At which strain along [001] under uniaxial stress does the transverse strain of MgO (rock salt) reach -0.37 %, within 0.04 %? I answer this with PET-OMAD-S calculations in UPET. Calculations can be run at -1.6, -0.8, +0.8 and +1.6 %, but not at values in between or beyond these.

I start at -0.8 %, which gives 0.20 %. So far the result has been too high. A crystal that is stretched in one direction usually shrinks across it, which is why I chose +1.6 % for the next run. The result was -0.38 %. So the answer is +1.6 %, with -0.38 %, found in two runs.